**Setting the biaxial strain in its plane to match a wanted work function for TiSnSe4 (single layer)**

We want to find the biaxial strain in its plane at which TiSnSe4 (single layer) has a work function of 5.82 eV, give or take 0.01 eV. The runs use PBE in SIESTA 5.4.2. You can choose from -1.5, -0.75, 0, +0.75 and +1.5 %. Other settings cannot be run.

The first run, at 0 %, gives 5.88 eV. Too high so far. A second run at +1.5 % will show which direction to take, and it gives 5.97 eV. Drawing a straight line through the last two points puts the target near −1.00 %. We run at −0.75 %, the closest setting we can use, and get 5.82 eV. That is close enough to 5.82 eV, and the search ends after three runs.